Calculations with PET-MAD-S 1.6 in UPET were used to determine the pressure for which Sc2AlInN4 (Pmmm) reaches a density of 5.757 g/cm³, within 0.020 g/cm³. The available runs are restricted to 0, 5, 10, 15 and 20 GPa, and intermediate settings were not computed.

A first calculation at 0 GPa yields 5.461 g/cm³.

The value so far is too low, and since pressure raises the density, the next run moved to 10 GPa, which gave 5.709 g/cm³.

That step went the right way but not far enough, so we moved further to 20 GPa, which gives 5.923 g/cm³.

Between 10 GPa and 20 GPa the value passes the target, so 15 GPa is chosen next. The result is 5.820 g/cm³.

Between the neighbouring settings 10 GPa and 15 GPa the result crosses the target of 5.757 g/cm³, but neither lies within the tolerance, so no available setting fits. Of the two, 10 GPa comes closest with 5.709 g/cm³, and a linear estimate puts the target at about 12.2 GPa.